Among 13 crystals of space group P1, one with a volume per atom of 10.64 Å³, within 0.90 Å³, is sought. Calculations use PBE in VASP 6.6.1, one candidate per run. Candidates and their mean atomic mass, known beforehand:

| candidate | mean atomic mass (u) |
|---|---|
| GaHgS | 101 |
| Cu6Au9Ru5 | 133 |
| Zn2Ga3Si3N8 | 34 |
| PbBiCl5 | 85 |
| Hf4B3 | 107 |
| Cu2H3 | 26 |
| PdW2Si5 | 77 |
| Sb | 122 |
| LiZrN | 37 |
| DyAgH2 | 68 |
| BaBe5H10 | 12 |
| CuH3 | 17 |
| Al3GaIn3B3N10 | 33 |

Among crystals of space group P1, a higher mean atomic mass has mostly gone with a larger volume per atom in earlier results. The search uses this to choose candidates.

Cu2H3 is calculated first and gives 7.55 Å³. To raise the value, LiZrN (mean atomic mass 37 u, so higher) is tried: 19.04 Å³. A straight line through the last two results puts the target at a mean atomic mass of about 29 u. Closest among those left is Al3GaIn3B3N10 (33 u), which gives 11.26 Å³. This is close enough to 10.64 Å³. The crystal sought has been found after three runs.